The question here is at which pressure the minimum direct gap of ScPbPBr2 (P-6m2) reaches 1.65 eV, within 0.02 eV, and calculations with TASK in GPAW 26.7.0 are used to answer it. It should be said that the structures were not relaxed in these calculations but had been relaxed beforehand with r2SCAN+rVV10. The calculations, however, can be carried out only at the settings 0, 1.5, 3 and 4.5 GPa, and the answer must therefore be sought among these values.

The search opens with a run at 4.5 GPa, which gives 1.44 eV. The search began at an end of the available settings, where the result proved too low. With every remaining option on the opposite side, the natural next step was 3 GPa, and it produced 1.54 eV.

Drawing a straight line through the last two points, one expects the target near 1.4 GPa. The run at 1.5 GPa, the nearest setting to this, yields 1.65 eV. This meets the target 1.65 eV within the tolerance, which concludes the search after three runs.